# The band gap of crystals of space group Cm and the selection of a candidate

Among 10 crystals of space group Cm, the aim is to find one with a band gap of 1.9 eV, within 0.1 eV, calculating one candidate at a time with TPSS in VASP 6.6.1. Structural relaxation had already been done with r2SCAN, and the calculations use those structures.

The following table gives the known mean atomic mass of every candidate.

```
candidate     mean atomic mass (u)
YAl4InN6                        33
Ba2SrTi3O9                      43
TaW3Si5                         97
Ga4Sb3As                        90
TiSn3Te3SeS4                    83
Si2Ge7Sn3                       77
Al2Ga3InAs5P                    65
Al5InSb5As                      78
W2Si3Ge                         87
AlIn6As5P2                      82
```

Earlier results for crystals of space group Cm show that those with a higher mean atomic mass mostly have a smaller band gap. This guides the choice among the candidates.

A first calculation for TiSn3Te3SeS4 yields 0.0 eV.

Too low a result points to a lower mean atomic mass, and YAl4InN6, at 33 u, is calculated next, yielding 2.3 eV.

A straight line through the last two results puts the target at a mean atomic mass of about 42 u. Of the candidates left, Ba2SrTi3O9 comes nearest at 43 u, and it gives 2.2 eV.

Linear estimation from the last two results gives a mean atomic mass of about 73 u. Of the remaining crystals, Si2Ge7Sn3, at 77 u, lies nearest, and it yields 0.0 eV.

With the value too low, Al2Ga3InAs5P follows, having a lower mean atomic mass of 65 u. It gives 0.8 eV.

Taken together, the five runs narrow the expected mean atomic mass of the wanted crystal to the range between 43 u and 65 u, with 1.9 eV as the aim. None of the candidates not yet tried lies in that range, so the search stops here. The closest value obtained was 2.2 eV, for Ba2SrTi3O9.